### HfTi2O6 (C222): density against pressure

The pressure giving HfTi2O6 (C222) a density of 3.405 g/cm³ (within 0.009 g/cm³) is sought. Each run uses PET-MAD-S 1.6 in UPET 0.3.1. Runs are available only at 0, 1, 2 and 4 GPa.

Start at 1 GPa. Result: 3.261 g/cm³.

The result is too low, and pressure raises the density. That points to 2 GPa, which was run next and gives 3.306 g/cm³.

A line through the last two results gives about 4.2 GPa. Nearest setting is 4 GPa, result 3.400 g/cm³.

That meets the tolerance. No further runs needed.